The aim was to find, among 10 films with (100) faces that contain silicon, a crystal whose work function is 4.07 eV to within 0.04 eV. Each candidate was calculated separately using r2SCAN+rVV10 in the unnamed plane-wave code. The table below gives the mean nearest-neighbour distance of the candidates, taken from earlier calculations.

```
candidate      crystal structure    film  mean nearest-neighbour distance (Å)
TiSi(100)                   Pnma  13.1 Å                                 2.45
NiSi(100)                   Pmmn   8.8 Å                                 2.29
Si2Pb3C(100)               I-4m2   6.2 Å                                 2.41
CoNi2Si6(100)               Immm   5.7 Å                                 2.29
ZrNi2Si2(100)             I4/mmm   9.3 Å                                 2.34
NiPdSi2(100)              Pmn2_1  10.1 Å                                 2.29
CoAuSi2(100)              Pmn2_1   3.5 Å                                 2.21
ThCoSi3(100)                I4mm   8.3 Å                                 2.39
Hf2TaSi2(100)             P4/mbm  13.6 Å                                 2.57
CeCo2Si2(100)             I4/mmm   5.8 Å                                 2.37
```

Among films with (100) faces that contain silicon, a larger mean nearest-neighbour distance has generally gone together with a smaller work function in earlier results. The selection here is guided accordingly.

The calculation for CoNi2Si6(100), the first candidate, gives 5.05 eV.

That is too high, so the next candidate should have a larger mean nearest-neighbour distance: TiSi(100), at 2.45 Å. It gave 2.95 eV.

Draw a straight line through the last two points. It reaches the target at a mean nearest-neighbour distance of roughly 2.36 Å. CeCo2Si2(100), at 2.37 Å, is the closest match left. It gives 4.08 eV.

This crystal is accordingly the one that was being looked for, and no further candidates need to be examined.